The question here is at which thickness of a film with (10-10) faces the mean nearest-neighbour distance of Ir (hcp) reaches 2.687 Å, within 0.001 Å, and calculations with PET-OMat-S in UPET are used to answer it. The calculations, however, can be carried out only at the settings 7.1, 9.4, 11.8 and 14.1 Å, and the answer must therefore be sought among these values.

Starting at 7.1 Å, one obtains 2.671 Å.

Since the first run used a boundary setting and fell short of the target, there was no choice about the direction in which to proceed. The following run, with 11.8 Å, gave 2.687 Å.

That is close enough to 2.687 Å, so no further run is needed.